How the biaxial strain in its plane sets the band gap of Bi2BrClO2 (single layer)

For Bi2BrClO2 (single layer), we look for the biaxial strain in its plane that brings the band gap to 2.596 eV, allowing a tolerance of 0.020 eV. Each run is a PBEsol calculation in Quantum ESPRESSO. Calculations can be run only at the settings -2, -1, 0, +1 and +2 %.

At 0 %, the first calculation yields 2.506 eV. The value is below the target. With only one run we cannot yet tell the direction, so we try +2 % next, which gives 2.351 eV. Fitting a straight line to the last two points, we expect the target at roughly -1.2 %. The closest available choice, -1 %, yields 2.583 eV. This is within the tolerance, so the search ends here.

Let us collect the runs from this section in one table, keeping the order in which they were done.

```
strain (%)  band gap (eV)
0                   2.506
2                   2.351
-1                  2.583
```